# Search for the pressure at which Al2Mo (I4_1/amd) reaches a given mean nearest-neighbour distance

For Al2Mo (I4_1/amd), the pressure is varied until the mean nearest-neighbour distance comes to 2.6317 Å within 0.0010 Å. Runs use SevenNet with SevenNet-l3i5. Each run must use one of the following settings: 0, 2, 4 and 6 GPa.

The first run, at 4 GPa, gives 2.6251 Å. With the value too low, the search moves toward 0 GPa because pressure usually brings the atoms closer together. That run gives 2.6383 Å. The linear estimate from the last two runs is about 2.0 GPa. The next run uses the nearest available setting, 2 GPa, and gives 2.6318 Å. The tolerance is met, which completes the search after three runs.